Surface energy search among films with (111) faces

Which of 10 films with (111) faces has a surface energy of 0.607 J/m² within 0.050 J/m²? Candidates calculated in turn with CHGNet 0.3.0 using the chgnet package.

Mean nearest-neighbour distance for each candidate, from earlier calculations:

```
candidate,crystal structure,film,mean nearest-neighbour distance (Å)
Au(111),fcc,12.0 Å,2.89
Pd3Sn(111),Cu3Au type,9.2 Å,2.78
Ir(111),fcc,6.6 Å,2.69
Cu2O(111),Pn-3m,9.9 Å,1.84
Ni3Pd(111),Cu3Au type,6.3 Å,2.52
FeNi3(111),Cu3Au type,6.0 Å,2.48
Cs2PtI6(111),Fm-3m,13.0 Å,3.02
Ti(111),fcc,19.0 Å,2.83
Co(111),fcc,22.0 Å,2.45
Sn(111),fcc,8.2 Å,3.30
```

Guide for the search: in earlier results for films with (111) faces, surface energy mostly falls as mean nearest-neighbour distance rises, a larger mean nearest-neighbour distance going with a lower surface energy. Start with Co(111): 1.340 J/m². Above target, so larger mean nearest-neighbour distance next: Au(111), mean nearest-neighbour distance 2.89 Å, gives 0.356 J/m². Linear estimate puts the mean nearest-neighbour distance at about 2.78 Å, so Pd3Sn(111) (2.78 Å) is next. It gives 0.635 J/m². Accepted as the crystal looked for. Total: three runs.